The question here is at which strain along [0001] under uniaxial stress the transverse strain of Sn5Te3Se2 (R-3m) reaches -0.4 %, within 0.1 %. I answered it with r2SCAN calculations in VASP. I should say that runs are possible at -2.4, -1.2, +1.2 and +2.4 % and at nothing in between.

Starting at +2.4 %, the result was -0.8 %. Up to now the value is too low. It is known that a crystal that is stretched in one direction usually shrinks across it. Following that, the search moves on to +1.2 %, where the result is -0.4 %. This result is close enough to -0.4 %, so no further runs are needed. The search took two runs in total.